Among 15 crystals of space group Cmmm, which one has a maximum zone-centre phonon frequency without LO shift equal to 716.49 cm⁻¹, to within 30.00 cm⁻¹? We answer this by calculating the maximum zone-centre phonon frequency without LO shift of candidates in turn, using SevenNet-l3i5 in SevenNet.

Earlier calculations have provided the mean nearest-neighbour distance for every candidate. These are collected in the following table.

<table>
<tr><th>candidate</th><th>mean nearest-neighbour distance (Å)</th></tr>
<tr><td>LuMgScGe2</td><td>2.7107</td></tr>
<tr><td>Ti2VWO8</td><td>1.9654</td></tr>
<tr><td>Al4CuRu</td><td>2.6032</td></tr>
<tr><td>NaLiTa2O6</td><td>2.0868</td></tr>
<tr><td>Sc4TeSeO4</td><td>2.3335</td></tr>
<tr><td>WMoSi4</td><td>2.6040</td></tr>
<tr><td>MgMn2B2</td><td>2.0645</td></tr>
<tr><td>Ba3Zr2HfO9</td><td>2.2853</td></tr>
<tr><td>ScTaO4</td><td>2.0144</td></tr>
<tr><td>VCrS4</td><td>2.2951</td></tr>
<tr><td>NiPd3Si8</td><td>2.4036</td></tr>
<tr><td>TiTeO4</td><td>2.0214</td></tr>
<tr><td>BiSbO4</td><td>2.0697</td></tr>
<tr><td>PtMoSe4</td><td>2.5329</td></tr>
<tr><td>Zr2TiSiO8</td><td>1.9049</td></tr>
</table>

Earlier results for crystals of space group Cmmm show that those with a larger mean nearest-neighbour distance mostly have a lower maximum zone-centre phonon frequency without LO shift. We use this to guide the choice.

Starting with MgMn2B2, the calculation gives 870.71 cm⁻¹. To bring the value down, we move to Ba3Zr2HfO9, whose mean nearest-neighbour distance of 2.2853 Å is larger. Its result is 734.60 cm⁻¹. This crystal is therefore the one we wanted, found after two runs.